### Search for a target substitution energy among tin-doped crystals

The aim is to find, among 13 tin-doped crystals, one with a substitution energy of 1.2 eV within 0.1 eV. Candidates are calculated one after the other with PBEsol in GPAW 26.7.0. The distance to the site's neighbours of each candidate, known from earlier calculations, is listed below.

\begin{tabular}{lrrr}
\hline
candidate & crystal structure & defect & mean distance to neighbours (Å) \\
\hline
MnGa4 & Im-3m & Sn-doped, cell of 30 atoms & 2.489 \\
GaGeSbTe4 & – & Sn-doped, sheet, cell of 28 atoms & 2.900 \\
Si5Ge2C & Pmm2 & Sn-doped, cell of 32 atoms & 2.411 \\
WSiGe & P4/mmm & Sn-doped, cell of 24 atoms & 2.740 \\
Li3Al2 & R-3m & Sn-doped, +1\% biaxial strain in the (0001) plane, cell of 35 atoms & 2.995 \\
KTiPBr2 & P-6m2 & Sn-doped, cell of 35 atoms & 2.822 \\
BAs & zinc blende & Sn-doped, cell of 54 atoms & 2.202 \\
Al2Ga2InAs5 & R3m & Sn-doped, cell of 30 atoms & 2.623 \\
SiGe & Imm2 & Sn-doped, cell of 32 atoms & 2.537 \\
BPO4 & I-4 & Sn-doped, cell of 30 atoms & 1.938 \\
Ti4AlSbC2 & P-6m2 & Sn-doped, cell of 32 atoms & 3.012 \\
Al2Cu & CdI2 type & Sn-doped, cell of 27 atoms & 2.878 \\
TiNbAl6 & P4/mmm & Sn-doped, cell of 32 atoms & 2.882 \\
\hline
\end{tabular}

For tin-doped crystals, earlier results indicate that the substitution energy is mostly lower where the distance to the site's neighbours is larger. The choice of candidates follows this.

1. We start with Sn-doped Li3Al2, which gives -0.6 eV.
2. Below the target, the search moves to a smaller distance to the site's neighbours and takes Sn-doped Al2Ga2InAs5 (2.623 Å). This gives 1.2 eV.

This crystal satisfies the tolerance and is the one looked for, and the search concludes after two runs.